Our target is an elastic constant C12 of 35.43 GPa, within 0.80 GPa, among 15 crystals of space group P3m1 that contain antimony. The elastic constant C12 is calculated one crystal at a time with LDA in VASP 6.6.1.

We start from known values. Earlier calculations give the following mean nearest-neighbour distances:

| candidate | mean nearest-neighbour distance (Å) |
|---|---|
| Al2GaSbAs2 | 2.472 |
| B6Sb5P | 2.169 |
| GaBSb2 | 2.364 |
| Al2GaSbP2 | 2.395 |
| Al2SbAs | 2.516 |
| B3SbAsP | 2.024 |
| Ga3SbAsP | 2.415 |
| Al3SbAsP | 2.436 |
| B6Sb5As | 2.199 |
| GaBSbP | 2.135 |
| AlGa2Sb3 | 2.628 |
| Al2InSb3 | 2.673 |
| GaB2SbAs2 | 2.184 |
| Al6SbAs5 | 2.458 |
| AlGaSbP | 2.422 |

Among crystals of space group P3m1 that contain antimony, a larger mean nearest-neighbour distance mostly goes with a lower elastic constant C12, according to earlier results. That helps us pick the next candidate.

The first candidate is AlGaSbP, and its elastic constant C12 comes out as 46.27 GPa. The value is too high. Going to a larger mean nearest-neighbour distance, the next candidate is AlGa2Sb3 at 2.628 Å, giving 34.92 GPa. This is the crystal we were looking for, found after two runs.